Screening point defects in crystals that contain antimony by substitution energy

We look for a substitution energy of 4.3 eV, to within 0.1 eV, among 11 point defects in crystals that contain antimony, calculating the candidates one by one with r2SCAN+rVV10 in the unnamed plane-wave code. For each candidate, the distance to the site's neighbours is available from previous calculations and is listed below.

| candidate | crystal structure | defect | mean distance to neighbours (Å) |
|---|---|---|---|
| SbTe | P-3m1 | Bi-doped, cell of 48 atoms | 3.138 |
| Ge2BiSbTe5 | R3m | Sc-doped, cell of 36 atoms | 2.964 |
| GeSb2Te2Se2 | – | As-doped, sheet, cell of 28 atoms | 2.729 |
| Bi3SbTe5Se | Cm | Hg-doped, cell of 40 atoms | 3.328 |
| ZnHgSn2Sb4 | I-4 | Al-doped, cell of 32 atoms | 2.680 |
| GeSb4Te7 | P-3m1 | Si-doped, cell of 48 atoms | 2.967 |
| Ge2SnSb2Te6 | R3m | Ga-doped, cell of 33 atoms | 2.865 |
| Sb | R-3m | Ni-doped, cell of 32 atoms | 2.732 |
| MgTiNi2Sb2 | I-42d | Cu-doped, cell of 24 atoms | 2.617 |
| ScGeSbTe4 | R3m | Sn-doped, cell of 28 atoms | 3.125 |
| GaSb | zinc blende | C-doped, cell of 32 atoms | 2.318 |

To choose the next candidate, we rely on a trend seen in earlier results for point defects in crystals that contain antimony: a larger distance to the site's neighbours mostly comes with a lower substitution energy.

1. The first candidate is Al-doped ZnHgSn2Sb4, and its substitution energy comes out as -0.2 eV.
2. Since this falls short, the next candidate should have a smaller distance to the site's neighbours. We take C-doped GaSb, with 2.318 Å, and get 4.2 eV.

Its value matches the target of 4.3 eV within the tolerance, so this is the crystal the search was meant to find.